This workflow searches 14 crystals of space group I-4m2 for one whose minimum direct gap equals 3.2 eV to within 0.1 eV, calculating candidates one after another with LDA in VASP. The table below gives the mean atomic mass of each candidate, which is available before the search begins.

| candidate | mean atomic mass (u) |
|---|---|
| LaNbSiGeO8 | 38.38 |
| ZrHfSiGeO8 | 41.54 |
| YNbSiGeO8 | 34.21 |
| LuTaO4 | 69.99 |
| ScNbSiGeO8 | 30.55 |
| AlB2N3 | 15.10 |
| MgZn4S5 | 44.61 |
| Ga2InP3 | 57.86 |
| HfTiO4 | 48.39 |
| HfTiGe2O8 | 41.63 |
| Mg2Zn3SeS4 | 45.20 |
| Hf2SiSnO8 | 52.65 |
| ScTaSi2O8 | 34.17 |
| Al2InSb3 | 89.01 |

The choice is guided by earlier results for crystals of space group I-4m2, where the minimum direct gap is mostly smaller when the mean atomic mass is higher.

For Al2InSb3, the first crystal calculated, the minimum direct gap is 0.8 eV. The result falls short of the target, so the search moves to HfTiO4, whose mean atomic mass of 48.39 u is lower. It gives 2.5 eV. A linear estimate based on the last two results points to a mean atomic mass of about 31.66 u, so ScNbSiGeO8, whose mean atomic mass of 30.55 u is nearest among those left, is calculated next. It gives 3.5 eV. From the last two points, a linear estimate suggests a mean atomic mass of roughly 35.90 u. The candidate nearest to this is YNbSiGeO8, with 34.21 u, and its result is 3.2 eV. Since the result lies within the tolerance around the target of 3.2 eV, this crystal is the one sought, and the search is complete.